The aim is to find the share of Ge replaced by Si that brings the lattice parameter c of MgGeN2 (Pna2_1) to 5.08 Å, within 0.01 Å. This is done by a sequence of calculations with PET-OMat-S in UPET 0.3.1. The settings open to calculation are restricted to 0, 25, 50, 75 and 100 %.

At 0 %, the first run yields 5.23 Å. A value that is too high was obtained in the first run, which used the end point of the range of settings. The remaining settings all lie on one side of it, and 50 % is taken next. It gives 5.13 Å. If the last two runs are joined by a straight line, the target is reached at about 75 %. The nearest setting that can be used is 75 %, where the value is 5.08 Å. With this result the target of 5.08 Å is reached within the tolerance, and the search is ended.